Using VASP at the HSE06 level, we search for the pressure at which the mean nearest-neighbour distance of CdO (CsCl type) equals 2.453 Å within 0.003 Å. The set of settings at which runs were possible comprises 0, 3, 6 and 12 GPa and no others.

The search starts at 0 GPa and returns 2.508 Å.

The current value is too high. As pressure usually brings the atoms closer together, the appropriate next setting is 6 GPa, for which the calculation returned 2.478 Å.

The straight line through the preceding two runs meets the target at roughly 11.0 GPa. At the nearest available setting, 12 GPa, the result is 2.452 Å.

The value thus meets the target of 2.453 Å within the stated tolerance, and the search ends here after three runs.